At which biaxial strain in the (0001) plane does the band gap of Hf2Si3C5 (R3m) reach 0.90 eV, within 0.02 eV? We answer this with PBE calculations in VASP 6.6.1. We can run calculations only at 0, +1, +2 and +3 %.

The search begins at 0 %, with a result of 0.77 eV. The opening run at the extreme setting falls short of the target. This leaves settings on one side only, and +2 % comes next, with a result of 1.01 eV. A linear estimate from the last two runs puts the target near +1.1 %. We run at +1 %, the closest available setting, and obtain 0.89 eV. That is within the tolerance, which ends the search after three runs.